Calculations with PBE+D3(BJ) in the unnamed code were used to find the biaxial strain in the (0001) plane giving Ti2VSe2S4 (P3m1) a maximum atomic spin moment of 0.70 μB, within 0.02 μB. The set of settings was fixed in advance at -3, -2, -1 and 0 %, so runs could be made at these values only.

The search began at 0 %, which gave 0.91 μB.
After the first run at an extreme setting gave a value that was too high, the search was limited to settings on one side. The result for −2 % was 0.71 μB.
That met the target of 0.70 μB within the tolerance, so the search stopped.